## Finding the thickness of a film with (010) faces that gives ZnCdSe2 (Cm) a chosen minimum direct gap

Using PBEsol in VASP 6.6.1, we search for the thickness of a film with (010) faces at which the minimum direct gap of ZnCdSe2 (Cm) equals 1.74 eV, give or take 0.04 eV. Since calculations could be done at 4.1, 6.2, 8.3 and 10.3 Å only, the question must be answered among these values.

The search opens with a run at 4.1 Å, which gives 2.40 eV. Too high at the outermost setting: the remaining candidates all lie on one side. Moving to 6.2 Å, we obtain 1.93 eV. The last step went the right way but not far enough, so we move on to 8.3 Å. It gives 1.75 eV. That is close enough to 1.74 eV, and the search stops after three runs.